The task is to find, among 13 crystals that contain carbon, a crystal whose minimum direct gap is 1.67 eV to within 0.20 eV. I run PBE calculations in CP2K for one candidate after another.

The table shows the mean nearest-neighbour distance of the candidates, taken from earlier calculations.

| candidate | structure | mean nearest-neighbour distance (Å) |
|---|---|---|
| VInC2 | P6_3mc | 1.97 |
| Lu2C2O7 | C2/m | 1.54 |
| Ge2CO6 | C2 | 1.57 |
| Rb2CO3 | P6_3/mcm | 1.87 |
| SiSnC2 | I-42d | 1.98 |
| Si11C | C2 | 2.18 |
| Si4GeC5 | I-4m2 | 1.91 |
| Si2Ge3C5 | Cm | 1.83 |
| SnCN2 | R-3m | 1.59 |
| CaMgC2O6 | R-3 | 1.50 |
| Si3Sn2C5 | R3m | 1.96 |
| Ge2C3 | R-3m | 1.79 |
| CO2 | Pna2_1 | 1.40 |

Earlier results on crystals that contain carbon link a larger mean nearest-neighbour distance to a smaller minimum direct gap in most cases, and I rely on that when picking candidates.

I begin the search with Ge2C3 and obtain a minimum direct gap of 0.34 eV. To bring the value up, I go to a crystal with a smaller mean nearest-neighbour distance: SnCN2 (1.59 Å). It gives 1.73 eV. With this crystal I have found the one with 1.67 eV, after two runs in all.